The aim is to find the biaxial strain in the (001) plane at which ZrO2 (P2_1/c) has a density of 5.63 g/cm³, to within 0.01 g/cm³. I use PBE in GPAW. Runs are available at 0, +0.75, +1.5 and +2.25 % and at no other settings.

I start at 0 % and obtain 5.72 g/cm³. Result so far: too high. It is known that stretching a crystal usually lowers its density, which points to +0.75 %. That run gives 5.67 g/cm³. A straight line through the last two runs reaches the target at about +1.35 %. The nearest available setting is +1.5 %, which gives 5.63 g/cm³. The value is close enough to 5.63 g/cm³, so I end the search after three runs.